Searching crystals that contain niobium for a target band gap

The task is to find, among 13 crystals that contain niobium, one with a band gap of 4.85 eV within 0.10 eV. Candidates are calculated one after another using GLLB-SC in GPAW 26.7.0. Each crystal structure was first relaxed with PBE, and the calculations were then performed on the relaxed structures.

The following table gives the known mean atomic mass for each candidate.

| candidate | structure | mean atomic mass (u) |
|---|---|---|
| NbNO | P2_1/c | 40.97 |
| K6TaNbSe16 | C2 | 73.83 |
| LiNbO3 | R3c | 29.57 |
| Ta2NbAsO10 | Amm2 | 49.27 |
| NaLiTaNbO6 | C2 | 39.98 |
| TaNbO5 | P2/m | 50.55 |
| Ta3NbO10 | Pmm2 | 56.84 |
| NaLiTaNbO6 | R3 | 39.98 |
| YScNb2O8 | P1 | 37.31 |
| Na2TaNbO6 | R3 | 41.58 |
| TaNbO5 | P2_1/m | 50.55 |
| AgNbO3 | R-3 | 49.75 |
| TaNb2AsO10 | Pm | 42.98 |

Earlier results for crystals that contain niobium show that those with a higher mean atomic mass mostly have a smaller band gap, and we use this to guide the choice.

The first candidate is NaLiTaNbO6 (C2), whose band gap comes out at 6.38 eV. The value lies above the target, and the next choice is therefore TaNbO5 (P2/m), with a higher mean atomic mass of 50.55 u. Its result is 4.85 eV. The target of 4.85 eV is met within the tolerance, so this is the crystal we wanted.